Which of these 10 crystals that contain tellurium has a formation energy of -1.25 eV/atom, to within 0.04 eV/atom? To find out, we calculate the formation energy for one candidate at a time, using PET-OMAD-S in UPET. The following table gives the mean atomic mass of each candidate. These values are known before the search begins.

```
candidate           mean atomic mass (u)
Mg6Te3Se2S (P-62m)                  59.9
Mo6SbTe8 (R-3)                     114.6
HgPbTeSe (P3m1)                    153.6
Mg8TeSe4S3 (R-3m)                   45.9
Al2CdTe4 (I-4)                      96.7
Ge4TeSe3 (R3m)                      81.9
TlMo3Te3 (P6_3/m)                  125.0
Sn5Pb5Te4S6 (Cm)                   116.6
Mg2ZnCdTe4 (P1)                     92.1
GeSnTe2 (P4/mmm)                   111.6
```

Let us use what is already known about crystals that contain tellurium. For these crystals, earlier results show that a higher mean atomic mass mostly comes with a higher formation energy, and this helps us decide which candidate to try.

To begin, we calculate HgPbTeSe and obtain a formation energy of -0.15 eV/atom. The result is above the target. Moving to a lower mean atomic mass leads to Ge4TeSe3, whose mean atomic mass is 81.9 u. The calculation gives -0.19 eV/atom. Since the value exceeds the target, the next candidate should have a lower mean atomic mass. The calculation for Mg8TeSe4S3, whose mean atomic mass is 45.9 u, gives -1.25 eV/atom. This falls within the tolerance, so the search is complete after three runs, and this crystal is our answer.